Which share of N replaced by C gives Zr3Hf2N5 (C2/m) a lattice parameter c of 7.9583 Å, within 0.0020 Å? Runs with SevenNet-0 in SevenNet 0.13.0 are used to find it. Runs are available only at 0, 6.67, 10 and 20 %.

The first run, at 6.67 %, gives 7.9514 Å. The value falls short of the target. With only one run the direction is unclear. At 10 %, the second run gives 7.9590 Å.

This value lies close enough to the target of 7.9583 Å. The search is complete. By interpolation, the setting for exactly 7.9583 Å is about 9.69 %.